## Pressure required for a target lattice parameter c in ScAuGe (P6_3mc)

At which pressure does the lattice parameter c of ScAuGe (P6_3mc) come to 6.759 Å, within 0.020 Å? Calculations with PET-MAD-S 1.6 in UPET answer this. Calculations can be run only at the following settings: 0, 5, 10 and 15 GPa.

We start at 0 GPa, which gives 6.926 Å. With the result too high, the choice of the next setting follows from the fact that pressure usually shortens the lattice parameters. Running 5 GPa gives 6.766 Å. The value falls within the tolerance of the target, which completes the search in two runs.